# Which of the crystals that contain palladium comes closest to a target volume per atom?

Which of 12 crystals that contain palladium has a volume per atom of 11.567 Å³, within 0.400 Å³? The volume per atom is calculated with PBEsol in VASP, one candidate at a time.

For each candidate, the mean atomic mass is known in advance. It is listed here.

```json
[
  {"candidate": "Co2PdRuSi8", "structure": "P4/mmm", "mean atomic mass (u)": 45.84},
  {"candidate": "LiGa2Pd", "structure": "Heusler", "mean atomic mass (u)": 63.20},
  {"candidate": "CrNiPd2O4", "structure": "P2/m", "mean atomic mass (u)": 48.44},
  {"candidate": "LiPd2Sn2", "structure": "P4/nmm", "mean atomic mass (u)": 91.44},
  {"candidate": "Ag2PdSn", "structure": "Heusler", "mean atomic mass (u)": 110.22},
  {"candidate": "Ni3Cu2PdSn2", "structure": "Pn-3m", "mean atomic mass (u)": 80.88},
  {"candidate": "Ni2PdPtSi3Ge", "structure": "Pm", "mean atomic mass (u)": 71.97},
  {"candidate": "EuCdHgPd", "structure": "F-43m", "mean atomic mass (u)": 142.84},
  {"candidate": "Pd2Ir2Si3Ge", "structure": "Pm", "mean atomic mass (u)": 94.27},
  {"candidate": "MnFeNi3Pd3", "structure": "Pmm2", "mean atomic mass (u)": 75.77},
  {"candidate": "FeCoNiPd", "structure": "Pmmm", "mean atomic mass (u)": 69.97},
  {"candidate": "BaSrZrPdO6", "structure": "F-43m", "mean atomic mass (u)": 51.86}
]
```

We can be guided by a trend seen before in crystals that contain palladium: those with a higher mean atomic mass mostly have a larger volume per atom. For the first candidate, Pd2Ir2Si3Ge, we obtain a volume per atom of 14.743 Å³. The result is above the target. The next candidate should have a lower mean atomic mass, so we take FeCoNiPd (69.97 u) and obtain 11.767 Å³. The result fits the target of 11.567 Å³, so this is the crystal we wanted. In all, the search took two runs.